# The pressure at which TaC (rock salt) reaches the wanted maximum zone-centre phonon frequency without LO shift

The maximum zone-centre phonon frequency without LO shift of TaC (rock salt) should come to 568.0 cm⁻¹, within 1.0 cm⁻¹. I searched for the pressure that does this, using PBEsol in VASP 6.6.1. We can only run it at 0, 2.5, 5 and 7.5 GPa.

The starting point was 0 GPa, which gave 560.7 cm⁻¹.

The value from the first run was too low, and that run already used an extreme setting. So the search can only go one way. 2.5 GPa comes next and gives 568.6 cm⁻¹.

This lies within the tolerance of the target. The search took two runs.

Interpolating between runs, exactly 568.0 cm⁻¹ would be reached at about 2.31 GPa.